### Screening crystals of space group I4/mmm for a target minimum direct gap

The aim is to find, among 9 crystals of space group I4/mmm, a crystal whose minimum direct gap is within 0.100 eV of 5.257 eV. Each candidate is calculated in turn with BEEF-vdW in VASP.

From earlier calculations, the candidates have the following volumes per atom.

| candidate | volume per atom (Å³) |
|---|---|
| Sr2PbO4 | 17.071 |
| Sb2SeO2 | 17.702 |
| Ca2SiO4 | 10.986 |
| Sr2SiO4 | 12.473 |
| Bi2SeO2 | 19.526 |
| GaO | 14.376 |
| InO | 19.253 |
| Sr2SnO4 | 15.548 |
| AlO | 13.130 |

Among crystals of space group I4/mmm, a larger volume per atom has mostly gone with a smaller minimum direct gap in earlier results. The choice is guided by this.

1. The search begins with GaO, with a minimum direct gap of 1.227 eV.
2. Being too low, the result calls for a smaller volume per atom. Ca2SiO4, with 10.986 Å³, gives 5.256 eV.

This crystal matches the target of 5.257 eV within tolerance and is the one sought, found after two runs.